The search covers 10 crystals that contain indium for an effective hole mass of 0.14 mₑ, within 0.01 mₑ. Each candidate is run separately with r2SCAN in the unnamed code.

The table lists the minimum direct gap of each candidate, as known from earlier calculations.

| candidate | minimum direct gap (eV) |
|---|---|
| Al3In2AsP4 (R3m) | 2.14 |
| InBN2 (Cm) | 1.20 |
| Ga5InN6 (R3) | 1.78 |
| In3As2P (Cmc2_1) | 0.45 |
| GaInAsP (Pmm2) | 0.73 |
| In2AsP (I-42d) | 0.54 |
| Sc3In2N5 (R-3m) | 2.22 |
| Al2In2SbP3 (Amm2) | 1.00 |
| LiIn2AgS4 (I-4) | 1.75 |
| Y2Sc3Al2InN8 (Pmm2) | 1.09 |

Earlier results for crystals that contain indium show that a larger minimum direct gap mostly goes with a larger effective hole mass, which guides the choice.

First candidate: In3As2P, with an effective hole mass of 0.10 mₑ.

The result is too low. Next comes In2AsP, whose minimum direct gap is larger (0.54 eV). It gives 0.10 mₑ.

Since the result falls short of the target, the next candidate is chosen with a larger minimum direct gap. This is GaInAsP, with a minimum direct gap of 0.73 eV, and its calculation yields 0.13 mₑ.

This crystal is the one the search was looking for.